## Selecting one of the crystals that contain sulfur by its density

Target: a density of 6.155 g/cm³ ± 0.200 g/cm³. Candidates: 12 crystals that contain sulfur. Method: r2SCAN+rVV10, the unnamed code, one candidate per run.

The mean atomic mass of each candidate is already known and is listed below.

| candidate | mean atomic mass (u) |
|---|---|
| Mo4TeS7 (Cm) | 61.3 |
| MoSnSeS3 (Pm) | 65.0 |
| Hg4Te2SeS (P4/mmm) | 146.1 |
| Cd2Hg2SeS3 (R3m) | 100.1 |
| PbSbS2Br (C2/m) | 94.6 |
| PtMoSeS3 (Pm) | 77.7 |
| Ti2CrSe2S4 (P3m1) | 48.2 |
| Bi4Te3S3 (R3m) | 131.5 |
| In4Se3S (Pm-3m) | 91.0 |
| Bi4Sb2Te8S (C2/m) | 142.2 |
| W2Te3S (Cm) | 130.4 |
| Hf2TeSe2S (P3m1) | 112.4 |

For crystals that contain sulfur, previous results show that the density is mostly higher where the mean atomic mass is higher. The next candidate is chosen with this in mind.

1. First to be calculated is MoSnSeS3, with 4.912 g/cm³.
2. Below target. Next: In4Se3S, higher mean atomic mass (91.0 u). Result: 6.251 g/cm³.

This crystal meets the target of 6.155 g/cm³, which concludes the search after two runs.